**Searching films that contain aluminium for a target band gap**

The aim is to find, among 9 films that contain aluminium, a crystal whose band gap is 1.363 eV within 0.090 eV. Each candidate is calculated in turn with PBE in VASP.

The table lists the mean nearest-neighbour distance for each candidate, taken from earlier calculations.

| candidate | crystal structure | film | mean nearest-neighbour distance (Å) |
|---|---|---|---|
| Al2Ag3Sn(11-20) | – | 9 Å, Sn at the surface | 2.76 |
| ScAlN2(010) | Cm | 15.2 Å | 1.93 |
| Al7Cu(11-20) | R-3m | 7.1 Å | 2.69 |
| Al4SbAs3(010) | Cm | 6.2 Å | 2.49 |
| Al2GaAs2N(100) | Imm2 | 5.7 Å | 2.08 |
| Al6As5P(10-10) | P31m | 12.0 Å | 2.43 |
| Al4AsP3(11-20) | R3m | 7.9 Å | 2.36 |
| Al2PN(11-20) | P3m1 | 5.2 Å | 1.97 |
| AlGa2P2N(010) | Cm | 3.7 Å | 2.00 |

The choice rests on earlier results for films that contain aluminium, in which a larger mean nearest-neighbour distance mostly comes with a smaller band gap.

The first candidate is Al7Cu(11-20), and its band gap comes out as 0.000 eV. Too low, so the search moves to a smaller mean nearest-neighbour distance. Al4AsP3(11-20), at 2.36 Å, gives 1.324 eV. Al4AsP3(11-20) gives 1.324 eV, close enough to 1.363 eV, after two runs in all.